## Screening crystals that contain cobalt by density of states at the Fermi level

Which of 11 crystals that contain cobalt has a density of states at the Fermi level of 0.714 states/eV per atom, within 0.020 states/eV per atom? The density of states at the Fermi level is calculated with r2SCAN in the unnamed plane-wave code, one candidate at a time. Earlier calculations give the mean nearest-neighbour distance of each candidate, listed in the table below.

```
candidate,structure,mean nearest-neighbour distance (Å)
CoTe,NiAs type,2.60
Co3PtSi3Ge,Pm,2.29
CoB,Cmcm,1.94
CoIr3Si4,Pm,2.35
FeCo3,Cu3Au type,2.50
CoSbO3,P4mm,1.94
Gd2MnCoPb2,P-4m2,2.89
Co2NiSi6,I4/mmm,2.29
CoSi2,fluorite,2.30
Fe5Co3Ni2,Cmmm,2.44
MnFe2Co2NiPdPt,R3m,2.49
```

Earlier results for crystals that contain cobalt show that those with a larger mean nearest-neighbour distance mostly have a higher density of states at the Fermi level, and this guides the choice. We start with CoIr3Si4. Its density of states at the Fermi level comes out as 0.401 states/eV per atom. Too low. A larger mean nearest-neighbour distance is needed, so CoTe (2.60 Å) is next, giving 0.699 states/eV per atom. Here the search ends, since this is the crystal we wanted.